## Selecting from crystals that contain silicon by minimum direct gap

The search covers 12 crystals that contain silicon and seeks a minimum direct gap of 0.9 eV, within 0.1 eV, using PBEsol in SIESTA 5.4.2 for one candidate after another. Earlier calculations give the mean nearest-neighbour distance of each candidate, as the following table lists.

| candidate | structure | mean nearest-neighbour distance (Å) |
|---|---|---|
| TiSi2GeO8 | P3m1 | 1.6759 |
| WSiO5 | I4mm | 1.7246 |
| TiSi3O8 | C222 | 1.7956 |
| SiO2 | I4_1/amd | 1.7662 |
| La2SiGeO7 | Cm | 1.8258 |
| HfSi2GeO8 | P2/m | 1.8343 |
| ZrSi3O8 | R3m | 1.6461 |
| SiC | Cm | 1.7986 |
| ZnSiN2 | Pna2_1 | 1.8176 |
| MgSiAs2 | I-42d | 2.4389 |
| SiGe3Sn2N8 | Cm | 1.9617 |
| Ba2SiO4 | I4/mmm | 2.0801 |

Among crystals that contain silicon, a larger mean nearest-neighbour distance mostly goes with a smaller minimum direct gap, according to earlier results. The search uses this to choose candidates. The first result, for SiC, is 2.3 eV. The value is too high, so SiGe3Sn2N8, with a larger mean nearest-neighbour distance of 1.9617 Å, comes next and gives 0.8 eV. This crystal meets the target of 0.9 eV, so no further candidate follows.